The question is which strain along [100] under uniaxial stress brings the uniaxial stress of MgAg2HgAs2S6 (P1) to 0.3 GPa, within 0.1 GPa. Calculations with PET-MAD-S 1.6 in UPET answer it. Runs are possible only at -1.5, -0.75, +0.75 and +1.5 %.

Run one is at −0.75 %. It gives −0.4 GPa. So far the result is too low. Since more stretching needs more tensile stress, the next setting is +1.5 %. It gave 0.7 GPa. Fitting a straight line to the last two points puts the target at about +0.68 %. The run at +0.75 %, the nearest option, gives 0.3 GPa. This is close enough to 0.3 GPa. The search is complete.